Calculations with SevenNet-l3i5 in SevenNet are used to find the biaxial strain in the (100) plane at which the in-plane stress of ReW (Cmmm) comes to 4.243 GPa, within 0.400 GPa. The available runs cover -2, -1, +1 and +2 % and nothing in between.

We start at −2 % and obtain −3.441 GPa. It is known that more stretching needs more tensile stress. With the current value too low, the search moves to +1 % and obtains 2.032 GPa. The last two results, joined by a straight line, suggest about +2.2 %. At +2 %, the nearest setting on offer, the value is 4.119 GPa. This result falls inside the tolerance, and the search stops here.

The table below lists every run described above, in the order in which it was made.

\begin{tabular}{lr}
\hline
strain (\%) & in-plane stress (GPa) \\
\hline
-2 & -3.441 \\
1 & 2.032 \\
2 & 4.119 \\
\hline
\end{tabular}